This part of the data set records a search for the pressure that brings the Young's modulus of AlCuO2 (R-3m) to 220.0 GPa, to within 0.5 GPa, using calculations with PBEsol in VASP 6.6.1. Runs can be carried out at 0, 2, 4, 6 and 8 GPa and at no other settings.

At 0 GPa, the starting point, the calculation yields 214.5 GPa. The search began at one end of the settings, where the result turned out too low. Only one direction was left open after that, and the following run, at 2 GPa, gave 217.7 GPa. From a straight line through the previous two points, the target should lie at about 3.4 GPa. The run at 4 GPa, the closest setting available, returns 220.3 GPa. The result falls within the tolerance around the target 220.0 GPa, which ended the search after three runs.